For LuAl2BiO6 (P4/mmm), we look for the pressure that brings the maximum zone-centre phonon frequency without LO shift to 803.6 cm⁻¹, allowing a deviation of 3.0 cm⁻¹, and we do so by running MACE-MPA-0+D3(BJ) calculations in MACE. The only settings at which we can run the calculation are 0, 2.5, 5, 7.5 and 10 GPa.

The first run, at 0 GPa, gives 788.8 cm⁻¹. The first run was made at one end of the range of settings, and its value came out too low. Only settings on one side of it are left to try, so we turn next to 5 GPa, which gives 820.4 cm⁻¹. Fitting a straight line to the last two points, we expect the target at about 2.3 GPa, so the next run is at 2.5 GPa, the nearest available setting. It yields 804.8 cm⁻¹. Since this is within the tolerance of the target, the search ends at this point.

For reference, the runs discussed above are gathered in the following table in the order in which they were made.

```
pressure (GPa)  max. phonon at Γ, no LO shift (cm⁻¹)
0                                              788.8
5                                              820.4
2.5                                            804.8
```